### Selecting from crystals that contain cobalt by Debye temperature

Using LAMMPS with EAM, candidates from 13 crystals that contain cobalt are calculated one by one until one has a Debye temperature of 367.07 K within 5.00 K.

Earlier calculations give the volume per atom of each candidate:

```
candidate    structure  volume per atom (Å³)
Al2CoCu2           R3m                 13.60
Fe6CoNi         P4/mmm                 11.60
Co2Ni3Pd2Pt       Pmm2                 12.42
Fe3CoNi4Pd4       Pmm2                 12.63
Co3Ni3Pt2         C2/m                 11.69
CoNiPt2             Cm                 12.74
Co5Cu3            Pmm2                 11.39
FeCoNi          Pmc2_1                 11.19
CoNiPt2           R-3m                 12.79
CoNiCuPt          P4mm                 11.96
FeCoPt2           R-3m                 12.78
Fe2CoPt         I4/mmm                 11.90
Fe3Co3Ni5Pt         Pm                 11.28
```

For crystals that contain cobalt, a larger volume per atom has mostly gone with a lower Debye temperature in earlier results. The choice is guided by that.

For Co3Ni3Pt2, the first candidate, the Debye temperature is 322.11 K.

Since the result falls short of the target, FeCoNi follows, with a smaller volume per atom of 11.19 Å³, and yields 368.98 K.

This is the crystal that was looked for. It meets 367.07 K, and the search needed two runs.